We have 11 crystals that contain magnesium. We want one with a minimum direct gap of 1.389 eV, give or take 0.200 eV. Each candidate is calculated in turn with HSE06 in the unnamed plane-wave code. Structure relaxation was done separately, with r2SCAN. The mean atomic mass is available for all candidates:

```json
[
  {"candidate": "MgMoN2", "structure": "P6_3/mmc", "mean atomic mass (u)": 37},
  {"candidate": "Mg2TaN3", "structure": "C2/m", "mean atomic mass (u)": 45},
  {"candidate": "Mg2SnO4", "structure": "Pbam", "mean atomic mass (u)": 33},
  {"candidate": "Mg3Zn3Se2S4", "structure": "P3m1", "mean atomic mass (u)": 46},
  {"candidate": "MgCu2SnSe4", "structure": "I-42m", "mean atomic mass (u)": 73},
  {"candidate": "MgSiSnO5", "structure": "Amm2", "mean atomic mass (u)": 31},
  {"candidate": "MgF2", "structure": "fluorite", "mean atomic mass (u)": 21},
  {"candidate": "MgCu2SnS4", "structure": "I-4", "mean atomic mass (u)": 50},
  {"candidate": "MgAg2SnTe4", "structure": "I-42m", "mean atomic mass (u)": 109},
  {"candidate": "MgGeO3", "structure": "Cmcm", "mean atomic mass (u)": 29},
  {"candidate": "Mg2SiGeO6", "structure": "C2/m", "mean atomic mass (u)": 25}
]
```

The trend holds within crystals that contain magnesium. Earlier results link a higher mean atomic mass to a smaller minimum direct gap in most cases. So the mean atomic mass guides the choice.

We calculate MgMoN2 first. Its minimum direct gap is 2.384 eV. Too high. The next choice is Mg3Zn3Se2S4, whose mean atomic mass is higher, at 46 u. Its result is 2.874 eV. Mg3Zn3Se2S4 did not behave as the rule of thumb predicts. Its result is further from the target. The mean atomic mass is only part of the picture. We are above the target. We pick a crystal with a higher mean atomic mass. That is MgCu2SnS4, with 50 u, and it gives 1.505 eV. That crystal meets the target of 1.389 eV. The search ends after three runs.